# Control of the lattice parameter a of TiSnPb2O6 (P4/mmm) by the pressure

We ask at which pressure the lattice parameter a of TiSnPb2O6 (P4/mmm) reaches 5.587 Å within 0.005 Å, and answer this with PBEsol calculations in VASP 6.6.1. We compute this quantity only at 0, 3, 6, 9 and 12 GPa.

The search begins at 3 GPa, which yields 5.615 Å. The value so far is too high. Since pressure usually shortens the lattice parameters, the next run uses 6 GPa, which gives 5.587 Å. With this value inside the tolerance around the target of 5.587 Å, the search concludes.